Target: a formation energy of -1.2699 eV/atom within 0.0900 eV/atom, among 13 crystals of three elements. Each candidate was calculated individually with PBEsol using GPAW 26.7.0.

For all candidates, the mean atomic mass is already known and is given in the following table.

```
candidate,structure,mean atomic mass (u)
Cd3TeSe2,P3m1,104
Ni2CuPt12,I4/m,168
HgPtSn,half-Heusler,171
MgSnO3,R32,38
Cu2PdSn,Pmn2_1,88
Ga2FePt,P4/mmm,98
In2Au2Sn,P-3m1,148
Ge2OF5,C2/m,32
AlGaSe3,R32,67
InAg4Bi,R3,126
TiIr2W,P4/mmm,154
Fe2CoPd,P4/mmm,69
Zn2CdO3,P6_3mc,49
```

The choice of candidates relied on earlier results for crystals of three elements, in which the formation energy is mostly higher where the mean atomic mass is higher.

Starting with InAg4Bi, the formation energy comes out as 0.0152 eV/atom.

To lower the result, a candidate with a lower mean atomic mass was selected: Zn2CdO3, with 49 u. It gives -1.2726 eV/atom.

The result matches the target of -1.2699 eV/atom within the tolerance, so this is the crystal sought.